**Matching a target band gap within crystals that contain boron**

We screened 8 crystals that contain boron for a band gap of 0.58 eV, within 0.02 eV, by calculating one candidate at a time with BLYP in VASP. Prior to these calculations, the structures were relaxed with PBEsol. For all candidates, the mean atomic mass was available beforehand and is listed below.

| candidate | structure | mean atomic mass (u) |
|---|---|---|
| AlBN2 | P3m1 | 16.5 |
| FeBO3 | R-3c | 22.9 |
| FeB | Pnma | 33.3 |
| MnBO3 | R-3 | 22.7 |
| Fe2B | I4/mcm | 40.8 |
| TlBAsP | R3m | 80.3 |
| ScBAsP | R3m | 40.4 |
| BSbAsP | R3m | 59.6 |

The selection relied on a trend observed earlier for crystals that contain boron: where the mean atomic mass was higher, the band gap was mostly smaller.

The search started with FeB and obtained 0.00 eV.

Since the value fell short of the target, the next candidate was chosen with a lower mean atomic mass. The calculation for FeBO3 (22.9 u) yielded 0.59 eV.

The result met the target of 0.58 eV within the tolerance, and this crystal was taken as the one sought.